Calculations with PBE in CP2K are used to find the strain along [100] under uniaxial stress at which the transverse strain of Na2CaIN (P4/mmm) matches -0.521 %, with a tolerance of 0.050 %. Runs were possible at -3, -1.5, +1.5 and +3 % only, and the discussion below is confined to these settings.

The search begins at +1.5 %, where the result is -0.261 %. At +3 %, the calculation gives -0.513 %. This setting was selected because the preceding value was too high and because a crystal that is stretched in one direction usually shrinks across it. With this result, the target of -0.521 % is met within the tolerance, and the search concludes after two runs.